For YScV2Si4S4 (I4mm), the biaxial strain in the (001) plane was sought at which the mean nearest-neighbour distance equalled 2.540 Å to within 0.001 Å. The mean nearest-neighbour distance was calculated with PBEsol using VASP 6.6.1. Only the settings 0, +0.8, +1.6 and +2.4 % were accessible to the calculations.

The search began at 0 %, where the result was 2.521 Å.

The current value was too low, and because stretching a crystal usually moves its atoms apart, the search turned to the side this implied. At +1.6 % the result was 2.540 Å. As this was within the tolerance, the search stopped at that point.